## Search among crystals of two elements for a target mean nearest-neighbour distance

A mean nearest-neighbour distance of 2.3687 Å, within 0.0200 Å, is looked for among 12 crystals of two elements. Candidates are calculated singly with PBEsol in Quantum ESPRESSO 7.5. Known values of mean atomic mass for all candidates are given in the following table.

| candidate | mean atomic mass (u) |
|---|---|
| InAs (wurtzite) | 94.87 |
| Y2O3 (Ia-3) | 45.16 |
| CoCu5 (R-3m) | 62.78 |
| Ni3Ge (Cu3Au type) | 62.18 |
| VS2 (Pa-3) | 38.35 |
| CoCu3 (Pmm2) | 62.39 |
| AlMo2 (I4/mmm) | 72.96 |
| CdSe (rock salt) | 95.69 |
| Mn4Cu (R-3m) | 56.66 |
| Ti2O3 (R-3c) | 28.75 |
| TaW7 (Pm-3) | 183.48 |
| AgIr (Cmmm) | 150.05 |

Among crystals of two elements, a higher mean atomic mass has mostly been found together with a larger mean nearest-neighbour distance in earlier results. The choice of the next candidate was guided by this.

InAs is calculated first, and its mean nearest-neighbour distance comes out as 2.6338 Å. Since the value is too high, a lower mean atomic mass is looked for. Y2O3 (45.16 u) is chosen and gives 2.2413 Å. Following a straight line through the last two results, a mean atomic mass of about 61.30 u should fit. Ni3Ge, with 62.18 u, is the nearest remaining and gives 2.4911 Å. The linear estimate from the last two results is a mean atomic mass of about 53.84 u. The remaining candidate nearest to that is Mn4Cu, at 56.66 u, and it gave 2.3836 Å. With this, the sought crystal is found, and no further candidates were calculated.